### Finding the strain along [100] under uniaxial stress that gives ZrTi2MoSi4 (Pm) the volume per atom we want

To find the strain along [100] under uniaxial stress at which the volume per atom of ZrTi2MoSi4 (Pm) comes to 14.813 Å³ (within 0.010 Å³), I did a series of LDA calculations with CP2K 2026.2. For the setting itself, the options are limited to 0, +1.2, +2.4 and +3.6 %.

At 0 %, the first result was 14.646 Å³. With the current value too low, and given that stretching a crystal usually gives it more volume, the sensible next step was +2.4 %. It produced 14.819 Å³. Since that falls inside the tolerance, no further runs were needed. In total it took two runs.